Among 15 crystals of space group P3m1, we want one whose phonon-limited resistivity at 300 K comes to 22.9 μΩ cm, within 1.0 μΩ cm. Calculations run one candidate at a time with r2SCAN in the unnamed code.

Earlier calculations give the Drude plasma energy of each candidate, listed below.

```
candidate,Drude plasma energy (eV)
In2Ni2Au,5.710
Ta2NbCN2,3.993
Ga2Cu3Ag,8.281
ZrNbCN,3.310
NbMoN,6.740
TaWC,5.827
TaMo2CN2,3.982
TaSiC2,3.740
WMoSiC,3.926
In3NiCu,5.688
InNiAuSn,7.026
ZrHfCN,4.470
TaNbGe,4.503
HfTaCN,3.561
HfNbN,2.813
```

Among crystals of space group P3m1, a higher Drude plasma energy has mostly gone with a lower phonon-limited resistivity at 300 K in earlier results. We use that to guide the choice.

We start with ZrNbCN, which gives a phonon-limited resistivity at 300 K of 24.2 μΩ cm. The value lies above the target, and HfTaCN, whose Drude plasma energy of 3.561 eV is higher, is tried next. The result is 28.9 μΩ cm. This time the rule of thumb did not hold: HfTaCN took us further from the target. So the Drude plasma energy is not all that matters here. The search goes on. Being too high, this points towards a higher Drude plasma energy. The candidate Ta2NbCN2, with a Drude plasma energy of 3.993 eV, gives 21.8 μΩ cm. From a straight line through the last two results, the target lies at a Drude plasma energy of about 3.926 eV. The best match left is WMoSiC, with 3.926 eV, and it gives 23.1 μΩ cm. This crystal meets the requirement, which finishes the search after four runs.